The question is at which isotropic strain the volume per atom of AlRu (CsCl type) reaches 14.47 Å³, within 0.06 Å³. Calculations with r2SCAN in the unnamed plane-wave code answer it. Runs are available only at 0, +0.5, +1, +1.5, +2, +2.5 and +3 %.

The first setting is 0 %. It gives 13.27 Å³. The last result was too low. The next setting was chosen on the side indicated by a known effect. That effect is that a stretched lattice has more volume per atom. With +1.5 %, the value is 13.88 Å³. A linear estimate from the last two runs puts the target near +2.95 %. The closest setting is +3 %, which gives 14.50 Å³. No further runs are needed. The tolerance is met.